The question here is simple: which strain along [100] under uniaxial stress gives AlGaIn4P6 (Cm) a band gap of 0.967 eV, to within 0.004 eV? We answer it step by step with rVV10 calculations in VASP. Note for beginners: the structures were not relaxed with the same method. That step was done beforehand with PBEsol. Runs are possible at -3, -1.5, 0, +1.5 and +3 %, and at no other settings in between or beyond these.

A first run at 0 % returns 0.922 eV.

The value is too low, but with only one run we do not yet know which direction to take. A second run at +1.5 % gives 0.867 eV.

A linear estimate from the last two runs points to about −1.2 %. The nearest setting we can use is −1.5 %, and it gives 0.965 eV.

This is near enough to 0.967 eV, so we stop after three runs.